Calculations with PBE in VASP 6.6.1 are used to find, among 16 crystals that contain nitrogen, one whose band gap is 4.704 eV within 0.100 eV. Candidates are taken one at a time. Each structure had first been relaxed with LDA. The mean atomic mass of each candidate is already known and is listed below.

| candidate | structure | mean atomic mass (u) |
|---|---|---|
| YScInN3 | C2/m | 48 |
| W4N3 | I4/mmm | 111 |
| ScInBN3 | C2/m | 35 |
| Si3Ge3N8 | Imm2 | 30 |
| Si3Ge9N16 | P1 | 34 |
| Mo2N | R-3m | 69 |
| Al4InBN6 | P3m1 | 26 |
| Mo2N | I4_1/amd | 69 |
| Si3N4 | P31c | 20 |
| MgSnN2 | R3m | 43 |
| B6AsP2N3 | P31m | 20 |
| HfSi2GeSn2N8 | Pm | 47 |
| Sc2AlN3 | Cmcm | 26 |
| TaWCN | Pmn2_1 | 98 |
| Sc2AlGaIn2N6 | C2 | 42 |
| ZrNbSiN | R3m | 57 |

The choice is guided by earlier results for crystals that contain nitrogen: within that group, those with a higher mean atomic mass mostly show a smaller band gap.

For HfSi2GeSn2N8, the first candidate, the band gap comes out at 1.675 eV. This is too low, so the next candidate has a lower mean atomic mass: Si3N4, with 20 u. It gives 4.743 eV. The search therefore ends here, after two runs, with this crystal as the answer.